Searching crystals that contain sulfur for a target Young's modulus

We search 11 crystals that contain sulfur for one with a Young's modulus of 98.30 GPa, within 3.00 GPa. Each candidate is calculated in turn with PBEsol in Quantum ESPRESSO.

The table below lists the formation energy of each candidate, taken from earlier calculations.

| candidate | structure | formation energy (eV/atom) |
|---|---|---|
| Na2Mg2CS | P4mm | -0.22 |
| Sc2SeSO | P6_3mc | -2.35 |
| BaCa2S3 | P-3m1 | -2.16 |
| Be2HgS3 | P3m1 | -0.67 |
| PdS | P4_2/mmc | -0.40 |
| ZnBeS2 | I-42d | -0.96 |
| Zn3BeS4 | P3m1 | -0.86 |
| Zn4TeS3 | P3m1 | -0.66 |
| ZnCd2HgS4 | P-4m2 | -0.55 |
| CaHfSO2 | P4/mmm | -2.75 |
| AlAgS2 | I-42d | -0.77 |

Among crystals that contain sulfur, a higher formation energy has in earlier results mostly gone with a lower Young's modulus, and we use this to pick the next candidate.

First we calculate Na2Mg2CS and obtain 61.06 GPa. We need a higher value, so we choose ZnBeS2 with its lower formation energy of -0.96 eV/atom. It gives 121.71 GPa. From the last two results, a linear estimate suggests a formation energy of about -0.67 eV/atom. We take Be2HgS3, the nearest remaining crystal at -0.67 eV/atom, and get 98.89 GPa. This is the crystal we were after, which ends the search after three runs.